Task: among 11 crystals that contain zinc, find one with a shear modulus of 29 GPa ± 1 GPa. Candidates are calculated one by one with SevenNet-l3i5+D3(BJ) in SevenNet 0.13.0.

Earlier calculations give the formation energy of all candidates. They are collected in the following table.

| candidate | structure | formation energy (eV/atom) |
|---|---|---|
| ZnSn5O6 | Pm | -1.3005 |
| Zn5TeSe2S2 | I-4m2 | -0.6782 |
| MgZn3CdO5 | R3m | -1.5797 |
| Mg2ZnHgSe4 | Cm | -0.7927 |
| ZnO | P4_2/mnm | -1.4141 |
| MgZnSe2 | R3m | -0.9290 |
| Zn2Cd2TeSe2S | R3m | -0.5492 |
| MgZn2CdO4 | Pm | -1.6321 |
| ScZn3GaO6 | R3m | -1.9396 |
| Zn3CdHg2Se6 | Cm | -0.4565 |
| Mg5Zn3TeSeS6 | Cm | -1.1269 |

In earlier results for crystals that contain zinc, the shear modulus is mostly lower where the formation energy is higher. This was taken as a guide for the search among crystals that contain zinc.

The first candidate is Zn5TeSe2S2. Its shear modulus comes out as 22 GPa.

To raise the value, Mg5Zn3TeSeS6 is calculated (formation energy -1.1269 eV/atom, lower): 17 GPa.

Departure from the rule of thumb at Mg5Zn3TeSeS6: the result moved away from the target. More than the formation energy is involved. The search is continued. To raise the value, ScZn3GaO6 is calculated (formation energy -1.9396 eV/atom, lower): 38 GPa.

Linear estimate: formation energy about -1.5913 eV/atom. The closest remaining candidate is MgZn3CdO5, at -1.5797 eV/atom. Result: 31 GPa.

By the linear estimate, the formation energy should be about -1.4769 eV/atom. Nearest among the remaining crystals: ZnO, -1.4141 eV/atom, giving 28 GPa.

This result meets the target of 29 GPa, so the crystal sought has been found, after five runs.